The aim here is to find the biaxial strain in the (0001) plane at which AlBN2 (R3m) has a density of 3.194 g/cm³, give or take 0.009 g/cm³. Each run uses optB88-vdW in CP2K 2026.2. Runs can be done only at -1.6, -0.8, 0, +0.8 and +1.6 %, and at no other settings.

We start at 0 %, which gives 3.281 g/cm³. The value so far is too high. Since stretching a crystal usually lowers its density, the next run uses +1.6 %, which gives 3.192 g/cm³. With 3.192 g/cm³ at +1.6 %, the target of 3.194 g/cm³ is met, after two runs.